Matching a required minimum direct gap within crystals of space group Imma

I am looking for a crystal among 13 crystals of space group Imma whose minimum direct gap is 0.546 eV, give or take 0.100 eV. Each candidate is calculated separately with PBEsol in GPAW 26.7.0. I collected the mean nearest-neighbour distance of the candidates from earlier calculations in the following table.

```json
[
  {"candidate": "LaTiNO2", "mean nearest-neighbour distance (Å)": 2.0691},
  {"candidate": "Mg2SnO4", "mean nearest-neighbour distance (Å)": 2.0227},
  {"candidate": "Si2GeN4", "mean nearest-neighbour distance (Å)": 1.8310},
  {"candidate": "CrCuSnS4", "mean nearest-neighbour distance (Å)": 2.3310},
  {"candidate": "SiGe2", "mean nearest-neighbour distance (Å)": 2.4121},
  {"candidate": "BaSnO3", "mean nearest-neighbour distance (Å)": 2.2300},
  {"candidate": "SrZrO3", "mean nearest-neighbour distance (Å)": 2.1660},
  {"candidate": "TiHgO3", "mean nearest-neighbour distance (Å)": 2.0153},
  {"candidate": "YAlSe3", "mean nearest-neighbour distance (Å)": 2.5889},
  {"candidate": "SrTiO3", "mean nearest-neighbour distance (Å)": 2.0799},
  {"candidate": "LuAlO3", "mean nearest-neighbour distance (Å)": 1.9504},
  {"candidate": "BaPbO3", "mean nearest-neighbour distance (Å)": 2.2696},
  {"candidate": "Ge2SiN4", "mean nearest-neighbour distance (Å)": 1.9019}
]
```

Earlier results for crystals of space group Imma show that those with a larger mean nearest-neighbour distance mostly have a smaller minimum direct gap. This relation guides the choice among the candidates. The first candidate is LaTiNO2, with a minimum direct gap of 0.984 eV. Since the result is above the target, I picked a crystal with a larger mean nearest-neighbour distance: SrZrO3, at 2.1660 Å. It gives 3.663 eV. The rule of thumb fails for SrZrO3, whose result is further from the target. I note that mean nearest-neighbour distance is not decisive and go on. Since the result is above the target, I picked a crystal with a larger mean nearest-neighbour distance: YAlSe3, at 2.5889 Å. It gives 0.583 eV. That is within tolerance of the target, so this is the crystal the search was for.